For Si2N2O (Cmc2_1), we look for the biaxial strain in the (010) plane that gives a minimum direct gap of 6.98 eV within 0.05 eV, using HSE06 calculations in VASP. A relaxation with PBE precedes these calculations and fixes the structures. We restrict the calculations to the settings -3, -1.5, 0, +1.5 and +3 %, since the setup admits no others.

Starting at 0 %, we find 6.44 eV. Too low. A single run gives no direction, so we add a run at +3 %, which yields 5.87 eV. From a linear estimate through the last two points, the target lies at about -2.8 %. At the nearest setting, -3 %, we find 6.95 eV. With this result inside the tolerance around the target of 6.98 eV, the search concludes after three runs.